The aim was to find the pressure at which the maximum zone-centre phonon frequency without LO shift of WMoO6 (P4/mmm) reached 989.06 cm⁻¹, within 3.00 cm⁻¹. This was done with PBE calculations in VASP 6.6.1. Runs could be performed only at 0, 3, 6 and 9 GPa.

At 0 GPa, the first run gave 966.66 cm⁻¹. Since the first run was at the limit of the range and gave too low a value, every remaining candidate lay on one side of it. The following run used 3 GPa and returned 990.07 cm⁻¹.

The result lay within the tolerance of the target, so the search for 989.06 cm⁻¹ was complete after two runs. According to an interpolation between the runs, exactly 989.06 cm⁻¹ corresponded to about 2.87 GPa.